Among 10 crystals of four elements, one with a band gap of 3.99 eV within 0.20 eV is searched for. Each candidate is calculated in turn with rSCAN using Quantum ESPRESSO. All structures had been relaxed with PBEsol before the values were calculated. The following table gives the mean atomic mass of each candidate, known in advance.

```
candidate            mean atomic mass (u)
ZrTi2PtSi4 (Pm)                     61.80
SrCaPI (P4/mmm)                     71.39
LaScNb2O8 (I-4)                     41.47
Y6ScAlN8 (P2/m)                     44.84
Na3TaNb2O9 (Amm2)                   38.65
KLiNb2O6 (R32)                      32.78
Cs3TaNb2O9 (P4mm)                   60.63
Ti2TaNbRu4 (P4/mmm)                 96.73
MgZnSi2N4 (Pc)                      25.24
Ta2NbVO10 (Pm)                      47.55
```

Earlier results for crystals of four elements show that those with a higher mean atomic mass mostly have a smaller band gap. This is used to guide the choice of candidates.

A band gap of 0.00 eV is obtained for Ti2TaNbRu4, the first candidate. The result is too low. Y6ScAlN8, whose mean atomic mass is lower at 44.84 u, follows and gives 0.56 eV. Since the value is too low, MgZnSi2N4 is calculated next for its lower mean atomic mass of 25.24 u. The result is 3.99 eV. The search among the crystals ends here, since this one fulfils the condition.